The aim is to find the pressure at which the mean nearest-neighbour distance of ZnGeB4 (Pmmm) equals 1.9949 Å to within 0.0020 Å. Calculations were performed with PBEsol in VASP 6.6.1. Calculations are available only at 0, 3, 6 and 9 GPa.

The search starts at 3 GPa, with a result of 1.9834 Å.

Because pressure usually brings the atoms closer together and the present value is too low, setting 0 GPa was taken next. It gave 1.9953 Å. This meets the target within the tolerance, so the search terminates.